## How the pressure sets the mean nearest-neighbour distance of YHF (half-Heusler)

Using the unnamed code with r2SCAN, we search for the pressure at which the mean nearest-neighbour distance of YHF (half-Heusler) comes to 2.279 Å within 0.004 Å. The choice is restricted to the settings 0, 4, 8 and 12 GPa, since runs are possible at these values only.

At 0 GPa, the starting point, the result is 2.335 Å. It is well established that pressure usually brings the atoms closer together. With the current value too high, the sensible next choice is 4 GPa, and it yields 2.306 Å. From a linear estimate based on the last two runs, the target lies at about 7.7 GPa. Running at 8 GPa, the nearest available setting, yields 2.280 Å. The result falls within the tolerance, which completes the search in three runs.

All runs mentioned above appear in the table below, arranged in the order in which they were performed.

| pressure (GPa) | mean nearest-neighbour distance (Å) |
|---|---|
| 0 | 2.335 |
| 4 | 2.306 |
| 8 | 2.280 |